**Selecting one of the films with (11-20) faces by its ionisation energy**

Among 8 films with (11-20) faces, we look for one with an ionisation energy of 5.730 eV ± 0.040 eV. Candidates are calculated one by one with PBE in CP2K 2026.2. All structures were taken from an earlier relaxation with PBEsol.

The table lists the band gap of each candidate, taken from earlier calculations.

| candidate | crystal structure | film | band gap (eV) |
|---|---|---|---|
| ZnGeN2(11-20) | R3m | 6.4 Å | 0.77 |
| Al2InAs3(11-20) | P3m1 | 8.2 Å | 1.15 |
| GeSn2Te2S(11-20) | P3m1 | 8.4 Å | 0.64 |
| SiGe2Sn(11-20) | P3m1 | 4.1 Å, H-capped | 2.61 |
| ZnHgS2(11-20) | P3m1 | 3.9 Å | 2.27 |
| LiAlO2(11-20) | R-3m | 7.0 Å | 3.28 |
| Si3Ge(11-20) | R3m | 9.7 Å, H-capped | 1.16 |
| In2SbP(11-20) | R3m | 8.8 Å | 0.95 |

Among films with (11-20) faces, a larger band gap has mostly gone with a higher ionisation energy in earlier results, and the search uses this.

We begin with SiGe2Sn(11-20). Its ionisation energy comes out as 5.494 eV. The value is too low. Moving to a larger band gap, we take LiAlO2(11-20), whose band gap is 3.28 eV, and obtain 5.731 eV. The result meets the target, so this crystal ends the search.